Which share of Se replaced by Te brings the mean nearest-neighbour distance of HfSe2 (single layer) to 2.76 Å, within 0.01 Å? The answer is sought with PBE in GPAW 26.7.0. Calculations are available only at the following settings: 0, 37.5, 50, 87.5 and 100 %.

The search begins at 0 %, with a result of 2.69 Å. The opening run took the outermost setting and fell short of the target. This leaves a single direction open. Moving to 37.5 % gives 2.73 Å. Drawing a straight line through the last two results puts the target near 66 %. At the nearest setting, 50 %, the result is 2.76 Å. With this value inside the tolerance, no further runs are needed.